This section finds the strain along [100] under uniaxial stress at which the band gap of V2Zn2O7 (C2/m) comes to 2.236 eV, within 0.008 eV, using calculations with r2SCAN in VASP 6.6.1. Calculations are available only at -3.6, -2.4, -1.2 and 0 %.

At 0 %, the first calculation gives 2.308 eV.

At the first setting, which lies at the edge of the range, the value was too high. The search continues on the only side left, with -2.4 %, and the result is 2.220 eV.

The runs at -2.4 % and 0 % lie on either side of the target, so -1.2 %, between them, is tried. It gives 2.260 eV.

The search ends without a match. Between -2.4 % and -1.2 %, two adjacent settings, the result crosses the target of 2.236 eV, although neither comes within the tolerance. Of the two, -2.4 % comes closest with 2.220 eV. Interpolating linearly gives a setting of about -1.9 %.

For reference, the runs are summarized below in the order in which they were performed.

```
strain (%)  band gap (eV)
0                   2.308
-2.4                2.220
-1.2                2.260
```